## How the biaxial strain in the (010) plane changes the minimum direct gap of HfTi3O8 (Cmmm)

Our task concerns HfTi3O8 (Cmmm). We look for the biaxial strain in the (010) plane at which its minimum direct gap is 4.199 eV, within 0.008 eV. The calculations use GLLB-SC and run in GPAW 26.7.0. The structures used here were not relaxed with the same method. They were relaxed beforehand with PBEsol. Only the following settings can be chosen for a run: -1.5, -0.75, 0, +0.75 and +1.5 %.

First we try 0 %. We obtain 4.125 eV.
The result is below the target. We do not yet know the direction to move. We try -1.5 % and get 4.197 eV.
We have hit the target within the tolerance. The search is over.